PET-OMAD-S calculations in UPET 0.3.1 are used to find the strain along [0001] under uniaxial stress that gives Al4C3 (R-3m) a uniaxial stress of −3.370 GPa. A result within 0.700 GPa counts as a match. Calculations can be run at -2, -1, +1 and +2 % and at no other settings.

The first run, at +2 %, gives 6.358 GPa.
A value that is too high calls for a change of setting. It is known that more stretching needs more tensile stress. This points to +1 %. With +1 %, the value is 3.305 GPa.
A straight line through the last two runs reaches the target at about −1.2 %. The nearest available setting is −1 %. It gives −3.526 GPa.
The search ends here, after three runs. The result is within the tolerance.